# Searching among crystals that contain gallium for a given mean nearest-neighbour distance

Which of 10 crystals that contain gallium has a mean nearest-neighbour distance of 2.3915 Å, give or take 0.0300 Å? To answer this, we calculate the mean nearest-neighbour distance of one candidate after another, using r2SCAN in the unnamed plane-wave code. To guide the choice, the table below lists the mean atomic mass of each candidate, which is already known.

```json
[
  {"candidate": "Al3GaSb3P", "structure": "R3m", "mean atomic mass (u)": 68.4},
  {"candidate": "LaGaGe", "structure": "I4_1md", "mean atomic mass (u)": 93.8},
  {"candidate": "GaInB6P4N4", "structure": "Cm", "mean atomic mass (u)": 26.8},
  {"candidate": "NbGaF6", "structure": "R-3", "mean atomic mass (u)": 34.6},
  {"candidate": "Nb2GaC", "structure": "R3m", "mean atomic mass (u)": 66.9},
  {"candidate": "ScGa2Ru", "structure": "Heusler", "mean atomic mass (u)": 71.4},
  {"candidate": "GaFeCo2", "structure": "Heusler", "mean atomic mass (u)": 60.9},
  {"candidate": "AlGa3In2As6", "structure": "Cm", "mean atomic mass (u)": 76.3},
  {"candidate": "GdMgGa", "structure": "P-62m", "mean atomic mass (u)": 83.8},
  {"candidate": "GaIn3As2P2", "structure": "Pm", "mean atomic mass (u)": 78.2}
]
```

For crystals that contain gallium, earlier results suggest that a higher mean atomic mass mostly goes with a larger mean nearest-neighbour distance. This trend helps us decide which candidate to try next.

We begin the search with GaInB6P4N4, obtaining a mean nearest-neighbour distance of 1.6845 Å.

Too low. A crystal with a higher mean atomic mass should bring us closer, so we try Al3GaSb3P with 68.4 u, which gives 2.5178 Å.

A straight line through the last two results puts the target at a mean atomic mass of about 62.1 u. Of the candidates left, GaFeCo2 is closest, at 60.9 u. It gives 2.4560 Å.

The result lies above the target. Following the rule of thumb, we pick a crystal whose mean atomic mass is lower, namely NbGaF6 (34.6 u), and obtain 1.9949 Å.

No untried candidate has a mean atomic mass between 34.6 u and 60.9 u, which is the range that the results so far and the guiding rule point to for the crystal we are after. The search for a crystal meeting the target of 2.3915 Å therefore finishes after four runs without a match, and the best result remains that of GaFeCo2, at 2.4560 Å.